Finding the strain along [0001] under uniaxial stress that gives GeSn5 (P3m1) a target volume per atom

At which strain along [0001] under uniaxial stress does the volume per atom of GeSn5 (P3m1) reach 32.275 Å³, within 0.030 Å³? You answer this with PET-OMAD-S calculations in UPET 0.3.1. For this task, you pick your runs from -4.5, -3, -1.5 and 0 % and from nothing else.

The search begins at 0 %, which gives 32.705 Å³. The current value is too high. From physics we know that stretching a crystal usually gives it more volume, so −1.5 % is the sensible next choice. It yields 32.485 Å³. From a linear estimate, the target lies at about −2.9 %. You run the nearest setting, −3 %, which gives 32.279 Å³. The value is within the tolerance, and the search ends after three runs.